### A screen of crystals that contain scandium by elastic constant C44

This part of the data set asks which of 11 crystals that contain scandium has an elastic constant C44 of 63.32 GPa, within 5.00 GPa. The elastic constant C44 is calculated for one candidate at a time with PBEsol in the unnamed plane-wave code.

Earlier calculations give the formation energy for every candidate, as shown in the following table.

```
candidate         structure  formation energy (eV/atom)
Mg2Sc6N               Fm-3m                       -0.47
ScInTe2                R-3m                       -0.84
Y3ScGa4In4N12          P3m1                       -0.56
Sc4InN5                I4/m                       -1.59
YScGaN3                P3m1                       -1.27
ScAl3O6                  R3                       -3.19
Sc5InN6               P-3m1                       -1.68
ScGa5N6                  R3                       -0.75
YSc4N5                 R-3m                       -1.99
Sc4GaPt3               R-3m                       -1.07
ScPdSb         half-Heusler                       -1.07
```

Within crystals that contain scandium, previous results show an opposite trend between the two properties: as the formation energy increases, the elastic constant C44 mostly decreases. The next candidate is chosen with this in mind.

The search starts with YSc4N5, whose elastic constant C44 turns out to be 152.76 GPa. Too high, so the next choice is Y3ScGa4In4N12, whose formation energy is higher (-0.56 eV/atom). The result is 77.30 GPa. The last result is too high, so a crystal with a higher formation energy is next: Mg2Sc6N, whose formation energy is -0.47 eV/atom. It gives 61.04 GPa. It matches the target of 63.32 GPa, so the search ends here.